A mean nearest-neighbour distance of 2.5333 Å, within 0.0300 Å, is the target for a search among 9 crystals of space group P4/mmm. Each candidate is calculated in turn with CHGNet 0.3.0 in the chgnet package.

For every candidate, the mean atomic mass is available in advance, as listed here.

| candidate | mean atomic mass (u) |
|---|---|
| La2MnFeO6 | 48 |
| V2ZnAl | 49 |
| LuAl2InAs4 | 80 |
| CsGaRu2O6 | 50 |
| MnFe5Co2Ni2 | 57 |
| BaCaNb2O6 | 46 |
| AuPt | 196 |
| La2YAlO6 | 49 |
| TaAlGe2O6 | 45 |

Earlier results for crystals of space group P4/mmm show that those with a higher mean atomic mass mostly have a larger mean nearest-neighbour distance. For crystals of space group P4/mmm, this is used to guide the choice.

1. The mean nearest-neighbour distance of La2MnFeO6, taken first, comes out as 2.1295 Å.
2. With the result too low, MnFe5Co2Ni2 is calculated next, as its mean atomic mass of 57 u is higher. The value obtained is 2.4434 Å.
3. A higher mean atomic mass is sought because the last value is too low. The candidate LuAl2InAs4 (80 u) is taken and gives 2.7253 Å.

No crystal was found. The mean atomic mass sought was narrowed to the range from 57 u to 80 u by the results and the guiding rule, and no untried candidate falls within it. The closest value, 2.4434 Å, was recorded for MnFe5Co2Ni2.